The aim was to find the pressure for which the Young's modulus of BaO (rock salt) equals 107 GPa within 1 GPa. All runs used PET-OMAD-S in UPET 0.3.1. Calculations are available only at the following settings: 0, 1.5, 3 and 6 GPa.

The search started at 6 GPa with a result of 109 GPa.

A value above the target at the limiting setting restricted the search to the settings on the opposite side. Accordingly, 1.5 GPa was chosen for the second run, and it gave 101 GPa.

Since the target falls between the values obtained at 1.5 GPa and 6 GPa, we chose 3 GPa, which lies between them. This yields 104 GPa.

Although the target of 107 GPa is bracketed by the results at the adjacent settings 3 GPa and 6 GPa, neither result lies within the tolerance. Of the two, 6 GPa comes closest, giving 109 GPa. Interpolating linearly between them places the target near 4.8 GPa.